Which of 15 boron-doped crystals that contain carbon has a change in volume per atom of -3.80 %, within 0.20 %, was determined by calculating the change in volume per atom of the candidates one by one with PBEsol in GPAW. The distance to the site's neighbours of each candidate, as known from earlier calculations, is listed in the following table.

| candidate | crystal structure | defect | mean distance to neighbours (Å) |
|---|---|---|---|
| Si3GeC4 | P3m1 | B-doped, cell of 32 atoms | 1.9579 |
| Si2GeC | Pmm2 | B-doped, cell of 32 atoms | 2.0391 |
| Si4Ge3C | P-43m | B-doped, cell of 32 atoms | 2.0314 |
| Si3Sn2C5 | R3m | B-doped, cell of 30 atoms | 1.8036 |
| Si4GeC3 | P-43m | B-doped, cell of 32 atoms | 1.9201 |
| TaNbC | P3m1 | B-doped, cell of 27 atoms | 2.2116 |
| Si3Ge2C | I-4m2 | B-doped, cell of 30 atoms | 2.1299 |
| MoSi4C5 | P3m1 | B-doped, cell of 40 atoms | 1.7436 |
| Ge7C | P-43m | B-doped, cell of 32 atoms | 2.1578 |
| TiTaC2 | R-3m | B-doped, cell of 28 atoms | 2.2211 |
| Si5C3 | P-43m | B-doped, cell of 32 atoms | 1.9224 |
| TiSiC2 | P3m1 | B-doped, cell of 36 atoms | 1.7602 |
| TiSi4C5 | Cm | B-doped, cell of 30 atoms | 1.7337 |
| Si2GeSnC2 | P3m1 | B-doped, cell of 24 atoms | 2.1313 |
| Ta2C | CdI2 type | B-doped, cell of 27 atoms | 2.2104 |

Earlier results for boron-doped crystals that contain carbon show that those with a larger distance to the site's neighbours mostly have a larger change in volume per atom. This trend was used to guide the choice of candidates.

1. The calculation for B-doped Si5C3, chosen as the first candidate, yielded -3.46 %.
2. This result is too high, so a crystal with a smaller distance to the site's neighbours was chosen next: B-doped Si4GeC3, whose distance to the site's neighbours is 1.9201 Å. It gave -3.78 %.

Agreement within the tolerance was thereby obtained, and the search among the crystals was ended after two runs.